Target: a lattice parameter c of 5.265 Å for YNbO4 (P-4m2), within 0.004 Å. The setting varied is pressure, and each run uses LDA in GPAW 26.7.0. The choice of setting is confined to 0, 1.5, 3 and 6 GPa.

The search starts at 3 GPa, which gives 5.237 Å. Current value: too low. As pressure usually shortens the lattice parameters, the search turns to 1.5 GPa, which returns 5.256 Å. Not yet far enough, so the search continues to 0 GPa, which gives 5.275 Å. No available setting gives 5.265 Å within the tolerance. The neighbouring settings 0 GPa and 1.5 GPa bracket it, and 1.5 GPa is the closer, with 5.256 Å. On a straight line between them, the target is reached at about 0.8 GPa.